Goal: find the biaxial strain in the (001) plane at which MnHgSeS (Cm) has a density of 6.148 g/cm³ within 0.010 g/cm³, using PBEsol calculations in VASP 6.6.1. Runs are possible only at 0, +1.5, +3 and +4.5 %.

The search begins at 0 %, with a result of 6.247 g/cm³.

It is known that stretching a crystal usually lowers its density. With the current value too high, that points to +1.5 %, and the run there gives 6.151 g/cm³.

The target of 6.148 g/cm³ is met within the tolerance, and the search is complete after two runs.